The question in this part is which of 14 selenium-doped crystals has a substitution energy of 9.4 eV, within 0.2 eV, where the substitution energy is calculated for one candidate at a time with MACE-MPA-0 in MACE. From earlier calculations, the distance to the site's neighbours is available for every candidate, as shown in the following table.

```
candidate     crystal structure                                                                defect  mean distance to neighbours (Å)
Bi3SbTe6                      –                                     Se-doped, sheet, cell of 20 atoms                           3.1698
NaBr                  rock salt                                            Se-doped, cell of 32 atoms                           2.8849
Ba2CuHgS4                P4/mmm                                            Se-doped, cell of 32 atoms                           2.4665
CuSi2P3                    P3m1                                            Se-doped, cell of 24 atoms                           2.5383
LiFeP                    P4/nmm                                            Se-doped, cell of 24 atoms                           2.3443
AlIn3Sb3N                   R3m  Se-doped, +1.2% biaxial strain in the (0001) plane, cell of 32 atoms                           2.5440
As                            –                                     Se-doped, sheet, cell of 32 atoms                           2.5667
ZnS                         R3m                                            Se-doped, cell of 40 atoms                           2.4422
TaNbN2                     Pmm2                                            Se-doped, cell of 24 atoms                           2.4281
BaRuO3                     R-3m                                            Se-doped, cell of 30 atoms                           2.3837
Ga2In3Sb3As2                 Cm                                            Se-doped, cell of 30 atoms                           2.7041
C                       diamond                                            Se-doped, cell of 54 atoms                           1.7904
Zr2Hf2CN3                   R3m                                            Se-doped, cell of 32 atoms                           2.5257
Cs2HfCl6                  Fm-3m                                            Se-doped, cell of 36 atoms                           2.4987
```

Previous results for selenium-doped crystals reveal a tendency for a larger distance to the site's neighbours to accompany a lower substitution energy, and the candidates were chosen with this in mind. The first calculation was done for Se-doped Ga2In3Sb3As2, and the result is -0.2 eV. Since the result is too low, I chose a crystal with a smaller distance to the site's neighbours next, namely Se-doped C (1.7904 Å), and it gives 9.5 eV. As this falls within the allowed deviation from 9.4 eV, this crystal is the one that was sought, and the search stopped here.